Here the question is which of 12 crystals that contain lithium gives a density of 3.787 g/cm³. A deviation of 0.090 g/cm³ is allowed. The density is calculated candidate by candidate, using PBE in VASP 6.6.1. Each candidate comes with a known mean atomic mass. The values are listed here.

```
candidate           mean atomic mass (u)
LiAlSn2P4 (I-4)                     49.4
Li6AsP (P-6m2)                      18.4
LiCuS (P6_3/mmc)                    34.2
Li3PSe2S2 (Fmm2)                    34.2
LiTi2AlO6 (P4/mmm)                  22.6
LiY6Sc (P-6m2)                      73.2
Li4InGe (P-6m2)                     35.9
Li3NbS4 (P-43m)                     30.2
NaLi3H4 (Pm-3m)                      6.0
Li2MgHg (Heusler)                   59.7
Li6WGeS8 (P-42m)                    34.7
NaLiMn2O4 (P2/m)                    25.5
```

Among crystals that contain lithium, a higher mean atomic mass mostly goes with a higher density. Earlier results show this. We use it to pick the next candidate.

LiY6Sc is calculated first. The result is 4.027 g/cm³. The value is too high. The next crystal, Li2MgHg, has a lower mean atomic mass: 59.7 u. It gives 5.508 g/cm³. This step went the wrong way. Li2MgHg was chosen for its mean atomic mass, but the result moved away. The mean atomic mass alone does not decide. The search continues. As the result is too high, the search moves to a lower mean atomic mass and takes LiCuS (34.2 u), which comes out at 3.752 g/cm³. The value lies within the tolerance. The crystal we wanted has been found.